A search was made for the strain along [111] under uniaxial stress at which the volume per atom of CdSe (rock salt) equals 23.96 Å³ to within 0.02 Å³, using PET-OMat-S as implemented in UPET. Only the settings 0, +1.2, +2.4 and +3.6 % can be examined, as the runs are restricted to these values.

The value obtained at +1.2 %, the starting point, is 23.85 Å³. It is known that stretching a crystal usually gives it more volume. As the result so far was too low, the search continued with +3.6 %, yielding 24.10 Å³.

A linear estimate based on the two most recent runs places the target near +2.3 %, so the next calculation is made at +2.4 %, the closest available setting. It yields 23.97 Å³. That result falls within the tolerance, which brought the search to an end.